Calculations with LDA in GPAW were used to find the number of layers that brought the minimum direct gap of Ge2SeS (P2_1/m) to 1.082 eV, within 0.003 eV. Geometry: relaxed with rev-vdW-DF2 prior to the calculations recorded here. Only the settings 1, 2, 3 and 4 layers were available for runs.

Run 1 was made at 3 layers and gave 1.089 eV.

Since the value was too high and one run gave no direction, the next run was placed at 1 layer. Result: 1.312 eV.

The change went away from the target. Reversed to 4 layers, which gave 1.081 eV.

The search ended here, since the result was inside the tolerance. Total: three runs.

All runs described above are listed below in the order they were made.

| layers | minimum direct gap (eV) |
|---|---|
| 3 | 1.089 |
| 1 | 1.312 |
| 4 | 1.081 |